### Search for a specific defect formation energy among point defects in crystals that contain indium

The question is which of 10 point defects in crystals that contain indium has a defect formation energy of 2.34 eV, within 0.50 eV. The defect formation energy was calculated for one candidate at a time, with PBEsol in Quantum ESPRESSO.

Listed here is the maximum shift of a host atom of each candidate, as obtained in earlier calculations.

```
candidate	crystal structure	defect	max. shift of a host atom (Å)
GaInO3	R32	O vacancy (next to 2 Ga and 2 In), cell of 39 atoms	0.336
Al2GaInO6	Cm	Al vacancy (6-fold site), cell of 29 atoms	0.479
Ga3InN4	P3m1	Ga vacancy (site 2 of 3), cell of 31 atoms	0.230
Al3InAs3P	Amm2	As-on-In antisite, cell of 32 atoms	0.014
InAs	zinc blende	As vacancy, cell of 31 atoms	0.307
Sc2AlInO6	R3	Sc vacancy (site 1 of 2), cell of 39 atoms	0.403
AlGaIn2O6	R3	In-on-Al antisite, cell of 40 atoms	0.217
ScInN2	Pmm2	Sc-on-In antisite (site 1 of 3), cell of 24 atoms	0.083
Al2InN3	P3m1	N vacancy (site 3 of 6), cell of 35 atoms	0.179
AlIn2N3	Cmc2_1	Al interstitial, cell of 37 atoms	1.071
```

The choice of the next candidate is guided by earlier results for point defects in crystals that contain indium, in which a larger maximum shift of a host atom mostly coincided with a higher defect formation energy.

Starting with the Sc vacancy in Sc2AlInO6, the result is 13.26 eV.

That is too high, so the next candidate should have a smaller maximum shift of a host atom: the As-on-In antisite in Al3InAs3P, at 0.014 Å. It gave 1.73 eV.

A linear estimate from the last two points places the target near a maximum shift of a host atom of 0.035 Å. The closest remaining candidate is the Sc-on-In antisite in ScInN2, at 0.083 Å, which yielded −4.65 eV.

Contrary to the expected trend, the Sc-on-In antisite in ScInN2 took the result further from the target. The maximum shift of a host atom alone does not decide the outcome. Since the result is below the target, I chose a crystal with a larger maximum shift of a host atom, namely the O vacancy in GaInO3 (0.336 Å), which gave 3.42 eV.

A linear estimate from the last two results points to a maximum shift of a host atom near 0.302 Å. The closest remaining candidate is the As vacancy in InAs, at 0.307 Å, which gives 2.19 eV.

That matches the target of 2.34 eV, so this crystal is the one looked for.